What strain along [010] under uniaxial stress gives LiNbO3 (C2/m) a density of 4.345 g/cm³, within 0.005 g/cm³? LDA calculations in SIESTA provide the answer. Calculations are available only at -1.6, -0.8, 0, +0.8 and +1.6 %.

At 0 %, the first run gives 4.322 g/cm³.

So far the result is too low, and stretching a crystal usually lowers its density. The search therefore continues with −1.6 %, giving 4.366 g/cm³.

Through the last two results, a straight line meets the target at about −0.84 %, so the next run is at −0.8 %. It gives 4.344 g/cm³.

That is close enough to 4.345 g/cm³. The search needed three runs in all.